For Na3P (P6_3/mmc), the aim is a surface energy of 0.93 J/m², within 0.01 J/m², and the quantity to be varied is the thickness of a film with (10-10) faces. The calculations were carried out at the r2SCAN level in VASP 6.6.1. Calculations are, however, available only at 4.3, 8.5, 12.8 and 17.1 Å, so the answer must be drawn from these settings alone.

The calculation at 4.3 Å returns 0.53 J/m². At the extreme setting tried first, the value came out too low. This leaves only the settings on one side of it, and of these 8.5 Å is the next to be tried, yielding 0.86 J/m². The change was in the right sense but too small, and 17.1 Å, beyond the last setting, is tried next. This yields 0.93 J/m². The target of 0.93 J/m² is thereby met to within the tolerance, and the search stops here.